## Finding a given minimum direct gap among crystals of four elements

The minimum direct gap of 10 crystals of four elements is calculated one by one with PBE0@PBE (GPAW) until one reaches 3.57 eV within 0.10 eV. Relaxation was done separately, with PBEsol.

Known mean atomic mass for all candidates:

| candidate | structure | mean atomic mass (u) |
|---|---|---|
| Al2Ga4As5P | Cm | 62 |
| LaYAl2O6 | I-42m | 38 |
| ZrGe2SnO6 | Pm | 45 |
| Zr2GePbO6 | P4/mmm | 56 |
| GaInAsP | P-4m2 | 73 |
| Si2GeSn3N8 | Pm | 43 |
| K2Hg3Ge2S8 | C2 | 72 |
| Si3Ge2SnN8 | Pm | 33 |
| Si2GeSnO8 | Immm | 31 |
| Mg6Cd2Se3S5 | P3m1 | 48 |

For crystals of four elements, earlier results give a trend: where the mean atomic mass is higher, the minimum direct gap is mostly smaller. The choice of candidates follows this.

1. The first candidate, LaYAl2O6, gives 6.17 eV.
2. Too high, so the search moves to a higher mean atomic mass. K2Hg3Ge2S8, with 72 u, gives 3.75 eV.
3. Above target, so higher mean atomic mass next: GaInAsP, mean atomic mass 73 u, gives 1.83 eV.

End of search, no crystal found. Bounds on mean atomic mass implied by the results and the guiding rule: 72 u to 73 u. No untried candidate lies inside these bounds. Closest: K2Hg3Ge2S8 (3.75 eV).